### Determination of the pressure at which Al2GaIn4P7 (R3m) attains a prescribed mean nearest-neighbour distance

The pressure at which the mean nearest-neighbour distance of Al2GaIn4P7 (R3m) reaches 2.4406 Å, within 0.0010 Å, is determined from calculations with GFN1-xTB in tblite 0.8.0. The settings accessible to the calculations are restricted to 0, 0.5, 1 and 2 GPa.

Starting at 1 GPa, the calculation yields 2.4502 Å. The last value was found to be too high. This points to the side of 2 GPa, because pressure usually brings the atoms closer together, and a value of 2.4404 Å was obtained with that setting. This is within the tolerance of the target, 2.4406 Å, and the search was ended after two runs. Interpolating between the results, a value of exactly 2.4406 Å corresponds to a setting of approximately 1.980 GPa.